Which of 13 crystals of space group P6/mmm that contain silicon has a volume per atom of 16.91 Å³, within 0.20 Å³? We calculate the volume per atom for one candidate at a time with SevenNet-l3i5 in SevenNet. We already know the mean atomic mass of each candidate, collected in the table below.

```json
[
  {"candidate": "LaFe3Si2", "mean atomic mass (u)": 60.4},
  {"candidate": "LaCo3Si2", "mean atomic mass (u)": 62.0},
  {"candidate": "LaRu3Si2", "mean atomic mass (u)": 83.0},
  {"candidate": "TiCo6Si6", "mean atomic mass (u)": 43.8},
  {"candidate": "YRu3Si2", "mean atomic mass (u)": 74.7},
  {"candidate": "MgCo6Si6", "mean atomic mass (u)": 42.0},
  {"candidate": "LiRu3Si2", "mean atomic mass (u)": 61.1},
  {"candidate": "NaRu3Si2", "mean atomic mass (u)": 63.7},
  {"candidate": "LaOs3Si2", "mean atomic mass (u)": 127.6},
  {"candidate": "LaZn3Si2", "mean atomic mass (u)": 65.2},
  {"candidate": "AgRu3Si2", "mean atomic mass (u)": 77.9},
  {"candidate": "FeSi", "mean atomic mass (u)": 42.0},
  {"candidate": "LaIr3Si2", "mean atomic mass (u)": 128.6}
]
```

Earlier results for crystals of space group P6/mmm that contain silicon show that those with a higher mean atomic mass mostly have a larger volume per atom, which helps guide the choice here. The first candidate is TiCo6Si6, with a volume per atom of 11.77 Å³. Since the result is below the target, the next candidate should have a higher mean atomic mass. We pick LaIr3Si2 (128.6 u), which gives 17.05 Å³. That makes it the crystal the search was after, and it ends after two runs.